At which biaxial strain in the (0001) plane does the mean nearest-neighbour distance of Zn3TeO6 (R3) reach 1.967 Å, within 0.001 Å? This is answered with SevenNet-l3i5 calculations in SevenNet. The available settings are limited to -3.6, -2.4, -1.2 and 0 %.

First run, at 0 %: 1.988 Å.
Current result: too high. Because stretching a crystal usually moves its atoms apart, the search moves to −2.4 %. Result: 1.974 Å.
By a linear estimate the target lies at about −3.6 %. The next run is at the nearest available setting, −3.6 %: 1.967 Å.
The result lies within tolerance. Total: three runs.